Finding the biaxial strain in the (100) plane that gave Nb2O5 (C2/m) a set strain normal to the plane

Goal: a strain normal to the plane of -0.74 % (within 0.10 %) for Nb2O5 (C2/m), to be reached by adjusting the biaxial strain in the (100) plane. All runs used PET-MAD-S 1.6 in UPET. We could run the calculations at -1.5, -0.75, +0.75 and +1.5 %, and at no other settings.

Started at -0.75 %. Result: 0.64 %. Result too high. Because a crystal that is stretched in a plane usually gets thinner across it, the search moved to +1.5 %, which returned -1.34 %. A linear estimate placed the target at about +0.82 %. The run was made at +0.75 % instead, as the nearest possible setting, and gave -0.70 %. The result lay within the tolerance, so the search stopped there.